# Locating a crystal of specified longitudinal speed of sound among crystals that contain nitrogen

The task is to find, among 12 crystals that contain nitrogen, one with a longitudinal speed of sound of 6.57 km/s to within 0.10 km/s. Candidates are calculated one by one with PET-OMat-S in UPET 0.3.1. The following table gives the known mean atomic mass of every candidate.

| candidate | structure | mean atomic mass (u) |
|---|---|---|
| TaSeN | P4/nmm | 91.31 |
| ZrHf5N6 | P2/m | 88.98 |
| ZrHf4CN4 | R3m | 87.32 |
| TiTa3N2 | P3m1 | 103.12 |
| NbCrMo2N4 | P2/m | 49.10 |
| TiCrN2 | P4/mmm | 31.97 |
| Ti2PN | P4/mmm | 35.18 |
| Ta2WMoN4 | Amm2 | 87.21 |
| Y3Sc4AlN8 | Pm | 36.60 |
| MgIr3N | Pm-3m | 122.99 |
| TaRuCN | P3m1 | 77.01 |
| Sc3GaIn2N6 | Pm | 43.19 |

Earlier results for crystals that contain nitrogen show that those with a higher mean atomic mass mostly have a lower longitudinal speed of sound. This guides the choice of candidate.

The first calculation, for TiTa3N2, yields 5.26 km/s.

The value lies below the target, so TaRuCN, whose mean atomic mass of 77.01 u is lower, is calculated next, giving 5.08 km/s.

The value for TaRuCN departs from the target rather than approaching it, so the mean atomic mass is only a partial guide. With the result below the target, Sc3GaIn2N6 follows, having a mean atomic mass of 43.19 u, which is lower. Its result is 6.51 km/s.

The result falls within the tolerance of the target, so this is the crystal being sought.